The aim is a density of 3.789 g/cm³ for AlAs (zinc blende), with a tolerance of 0.008 g/cm³. The required pressure is located by a series of PET-MAD-S 1.6 calculations in UPET 0.3.1. The settings considered here are restricted to 0, 1, 2 and 3 GPa.

The first run, at 0 GPa, yields 3.691 g/cm³. It is known that pressure raises the density. With the current value too low, the calculation was therefore repeated at 2 GPa, which yielded 3.794 g/cm³. The target is thus reached within the tolerance, and the search was completed after two runs.